## Setting the band gap of BePdF6 (R-3) by biaxial strain in the (0001) plane

The task is to determine the biaxial strain in the (0001) plane that brings the band gap of BePdF6 (R-3) to 3.657 eV within 0.005 eV. All runs use HSE06@PBE in GPAW. The crystal structures were relaxed beforehand with a different method, PBE. Runs are available only at the following settings: -3.6, -2.4, -1.2 and 0 %.

The search starts at 0 %, which gives 3.619 eV. The extreme setting used first gave a value below the target, so the search continues on one side only, with -2.4 %. The result is 3.684 eV. Drawing a straight line through the last two points puts the target near -1.4 %. The run at -1.2 %, the closest available setting, gives 3.660 eV. This is within tolerance of the target, and the search ends.